**A screen of crystals of three elements for a chosen minimum direct gap**

The task is to find, among 11 crystals of three elements, a crystal whose minimum direct gap is 4.103 eV, within 0.200 eV. Each candidate is calculated in turn with LDA as implemented in Quantum ESPRESSO.

For each candidate, the volume per atom from earlier calculations is given in the table below.

| candidate | structure | volume per atom (Å³) |
|---|---|---|
| Y2AsN | P3m1 | 23.38 |
| HfPtSi | half-Heusler | 17.98 |
| BaWO4 | I4_1/a | 15.90 |
| Ti2N2O | Cmc2_1 | 15.88 |
| Ge2SiN4 | Pm | 11.48 |
| AlIn2As3 | P3m1 | 25.62 |
| WSeS | P6_3mc | 18.25 |
| In5BN6 | P31m | 12.94 |
| YScN2 | P3m1 | 14.77 |
| CaMg3O8 | R-3 | 9.81 |
| Si5GeN8 | Pm | 10.56 |

Earlier results for crystals of three elements show that those with a larger volume per atom mostly have a smaller minimum direct gap. This tendency guides the choice among the candidates. For WSeS, the first candidate, the minimum direct gap comes out as 1.763 eV. Because this is too low, the search moves to Si5GeN8, a crystal with a smaller volume per atom of 10.56 Å³. Its result is 4.217 eV. With this result, the crystal sought has been found, after two runs in total.